The question is at which strain along [110] under uniaxial stress the volume per atom of GaInP2 (P-4m2) comes to 24.01 Å³, within 0.01 Å³. It is settled by GFN1-xTB calculations run in tblite. The settings open to us are limited to -0.75, 0, +0.75 and +1.5 %.

At 0 % the result is 24.06 Å³. Current result too high, and stretching a crystal usually gives it more volume, so the search moves to -0.75 %. Result: 24.01 Å³. Target reached within the tolerance after two runs, so no further runs are needed.